Finding the strain along [0001] under uniaxial stress that gives CoIr2Ru3 (P-3m1) a target density

Using PBEsol in GPAW, we looked for the strain along [0001] under uniaxial stress at which the density of CoIr2Ru3 (P-3m1) equals 15.84 g/cm³ to within 0.02 g/cm³. The settings open to us are -1.5, -0.75, 0, +0.75 and +1.5 %, and no runs are possible in between.

The search begins at 0 %, where the value is 15.68 g/cm³. Our current value is too low. Physics points the way here: stretching a crystal usually lowers its density. Following that, we moved to -0.75 % and obtained 15.75 g/cm³.

A straight line through the last two runs reaches the target at about -1.71 %. The nearest available setting is -1.5 %, and it gives 15.83 g/cm³. The result is within the tolerance, which completes the search after three runs.